# Selecting from crystals that contain lithium by elastic constant C44

This search covers 12 crystals that contain lithium. We seek an elastic constant C44 of 34.1 GPa within 3.0 GPa. Each candidate is calculated in turn with PET-OMat-S+D3(BJ) in UPET 0.3.1. The volume per atom of the candidates, from earlier calculations, is listed below.

| candidate | volume per atom (Å³) |
|---|---|
| Li2TiWO6 (R3) | 10.06 |
| LiYNCl (R3m) | 15.77 |
| K3LiCr2O8 (P-3m1) | 14.84 |
| LiGaC (half-Heusler) | 9.92 |
| LiZnAs (half-Heusler) | 16.74 |
| Li7VO6 (R3) | 8.44 |
| Li2MnF6 (P4_2/mnm) | 10.40 |
| LiInS2 (I-42d) | 22.14 |
| LiAgCl2 (R3m) | 22.63 |
| LiGeBS4 (I-4) | 18.50 |
| Li2CdSnS4 (I-42m) | 22.02 |
| NaLi5Sb2 (P3m1) | 19.84 |

For crystals that contain lithium, volume per atom and elastic constant C44 mostly move in opposite directions in earlier results. A larger volume per atom therefore suggests a lower elastic constant C44.

1. The first candidate is LiInS2. Its elastic constant C44 comes out at 25.8 GPa.
2. Since the value is too low, we try NaLi5Sb2. Its volume per atom of 19.84 Å³ is smaller. The result is 15.3 GPa.
3. For NaLi5Sb2, the value went the wrong way. The volume per atom alone does not decide the result. We continue. Since the value is too low, we try LiZnAs. Its volume per atom of 16.74 Å³ is smaller. The result is 55.3 GPa.
4. Linear estimate: a volume per atom of about 18.38 Å³. Nearest remaining candidate: LiGeBS4, at 18.50 Å³. Result: 33.9 GPa.

It meets the target within the tolerance. The search ends after four runs.